## The elastic constant C11 of crystals that contain niobium: picking a crystal that meets a target

The task: among 8 crystals that contain niobium, find one with an elastic constant C11 of 46.5 GPa, give or take 8.0 GPa. Each candidate is calculated separately with MACE-MPA-0+D3(BJ), using MACE. For each candidate, the volume per atom is known from earlier calculations and is shown in the table.

| candidate | volume per atom (Å³) |
|---|---|
| KLiNb2O6 (R3) | 12.7 |
| TaNbAg2O6 (R-3) | 12.3 |
| LiTaNbAgO6 (R3) | 11.7 |
| Cs2TaNbO6 (P4/mmm) | 14.2 |
| LaNbSi2O8 (I-4m2) | 12.0 |
| ScNbSiGeO8 (I-4m2) | 11.1 |
| NaNbO3 (P4/mbm) | 12.2 |
| NbAg3Se4 (P-43m) | 28.8 |

To choose the next candidate, we use a trend from earlier results for crystals that contain niobium: where the volume per atom is larger, the elastic constant C11 is mostly lower.

1. Starting with TaNbAg2O6, we get 288.7 GPa.
2. Too high a result points to a larger volume per atom, and NbAg3Se4, at 28.8 Å³, is calculated next, yielding 52.0 GPa.

That matches the target of 46.5 GPa, so the search ends with this crystal.